# Determination of the pressure at which Al2PN (P3m1) attains a specified lattice parameter a

The aim is to find the pressure at which Al2PN (P3m1) has a lattice parameter a of 3.406 Å, to within 0.004 Å. Calculations were performed with r2SCAN using VASP 6.6.1. Calculations are available only at the following settings: 0, 2.5, 5 and 7.5 GPa.

The first run, at 5 GPa, gives 3.415 Å. As pressure usually shortens the lattice parameters, and the value obtained so far was too high, the search continued with 7.5 GPa. The result was 3.394 Å. The search ends without a match. Settings 5 GPa and 7.5 GPa are neighbours, and their results bracket 3.406 Å, yet both fall outside the tolerance. Linear interpolation places the target at roughly 6.1 GPa. The nearest result is that of 5 GPa, namely 3.415 Å.